Crystals that contain phosphorus: locating a crystal with a prescribed bulk modulus

We searched 11 crystals that contain phosphorus for a crystal whose bulk modulus equals 156 GPa to within 4 GPa, calculating one candidate at a time with PET-OMat-S in UPET.

Earlier calculations had given the mean nearest-neighbour distance of every candidate. These values are collected in the following table.

```
candidate    structure  mean nearest-neighbour distance (Å)
Al3Ga3As4P2         Cm                                 2.43
Ca3Ag3As2P       P-62c                                 2.81
CdP2O6           P-31m                                 1.79
CuPTe2            R-3m                                 2.79
Al5In3P4N4          Cm                                 2.11
AlGaInP3          Pmm2                                 2.42
Ta2NbP3            P-6                                 2.44
Al6Sb2As3P          Pm                                 2.49
Ru4GeP            P4mm                                 2.34
Al2SbP            Pmm2                                 2.48
LiPSe2            C2/m                                 2.40
```

Candidates were selected using the trend found earlier for crystals that contain phosphorus: a larger mean nearest-neighbour distance mostly came with a lower bulk modulus.

A first calculation for LiPSe2 yielded a bulk modulus of 18 GPa.

The next candidate, CdP2O6, was chosen for its smaller mean nearest-neighbour distance of 1.79 Å, because the previous value was too low. It gave 157 GPa.

This matched the target of 156 GPa within the tolerance, so this crystal was the one being looked for.